Which strain along [11-20] under uniaxial stress gives Ti3Nb3Al2C4 (P3m1) a density of 5.635 g/cm³, within 0.006 g/cm³? We answer this with PET-MAD-S 1.6 calculations in UPET 0.3.1. We treat the settings as a discrete list: -2, -1, 0, +1 and +2 %. A run at any value outside this list is not possible.

We start with 0 % and obtain 5.592 g/cm³.

The value so far is too low. Since stretching a crystal usually lowers its density, we move to -2 %, which gives 5.655 g/cm³.

If we draw a straight line through the last two results, it hits the target near -1.4 %. At -1 %, the nearest setting, we obtain 5.623 g/cm³.

No available setting meets the tolerance. The target of 5.635 g/cm³ falls between -2 % and -1 %, of which -1 % comes closer with 5.623 g/cm³. Interpolating linearly between them, we expect the target at roughly -1.4 %.

We now collect the runs above in one table, keeping the order in which they ran.

<table>
<tr><th>strain (%)</th><th>density (g/cm³)</th></tr>
<tr><td>0</td><td>5.592</td></tr>
<tr><td>-2</td><td>5.655</td></tr>
<tr><td>-1</td><td>5.623</td></tr>
</table>